# Screening crystals that contain lanthanum for a target transverse speed of sound

The question addressed here is which of 13 crystals that contain lanthanum has a transverse speed of sound of 3.3 km/s, within 0.1 km/s. The transverse speed of sound is calculated with PET-MAD-S 1.6 in UPET 0.3.1, one candidate at a time. The following table lists the volume per atom of the candidates, taken from earlier calculations.

```
candidate,volume per atom (Å³)
La2VMoN4 (P-6m2),12.5
LaBi (rock salt),36.8
Li4La4Si5Ge (Cm),21.2
LaP (rock salt),27.4
Ba2LaTaO6 (Fm-3m),16.4
LaAs (rock salt),29.1
LaSb (rock salt),35.1
SrLaAuSi3 (Amm2),23.0
Ca3LaSn2 (P-3m1),30.6
CaLaSn (P6_3/mmc),30.7
La3Cd2Hg (P-3m1),29.9
La2MgCdAg4 (P4/mmm),23.3
LaLuF6 (P2/m),15.7
```

In earlier results for crystals that contain lanthanum, the volume per atom and the transverse speed of sound mostly move in opposite directions: a larger volume per atom goes with a lower transverse speed of sound. This is used to select candidates.

For La3Cd2Hg, the first candidate, the calculated transverse speed of sound is 1.3 km/s. Since the value is too low, a candidate with a smaller volume per atom follows, namely La2VMoN4 with 12.5 Å³. The calculation gives 3.7 km/s. A straight line through the last two results puts the target at a volume per atom of about 15.4 Å³. LaLuF6 comes nearest among those left, at 15.7 Å³. It gives 2.2 km/s. After three runs, no crystal satisfying the criterion has been found. The results obtained and the rule that directed the search indicate a volume per atom in the range from 12.5 Å³ to 15.7 Å³ for the wanted crystal. No candidate that has not yet been tried lies in this range. The nearest value recorded is 3.7 km/s, for La2VMoN4.